Which of 11 crystals of space group P-4m2 has a minimum direct gap of 0.79 eV, within 0.05 eV, is determined by calculating the minimum direct gap of one candidate at a time with PBE+D3 in GPAW.

The mean atomic mass of each candidate is already known and is listed below.

```
candidate  mean atomic mass (u)
GaAlSb2                   85.06
Zn2TeSe                   84.33
GaAlP2                    39.66
Cd2SeS                    83.96
GaInP2                    61.62
CdHgI4                   136.77
AlGa2InP4                 50.64
Mg2SeS                    39.91
Pb2TeSe                  155.24
Al2AsP                    39.96
GaInN2                    53.14
```

Earlier results show that for crystals of space group P-4m2 the minimum direct gap is mostly smaller when the mean atomic mass is higher. The choice of candidates follows this trend.

The search begins with GaAlSb2, which gives 0.50 eV. This is below the target, so a crystal with a lower mean atomic mass is taken next: GaInP2, with a mean atomic mass of 61.62 u. It gives 0.87 eV. Since the value exceeds the target, the search moves to a higher mean atomic mass and takes Cd2SeS (83.96 u). Its result is 0.79 eV. This meets the target within the tolerance, and the crystal sought is thus identified.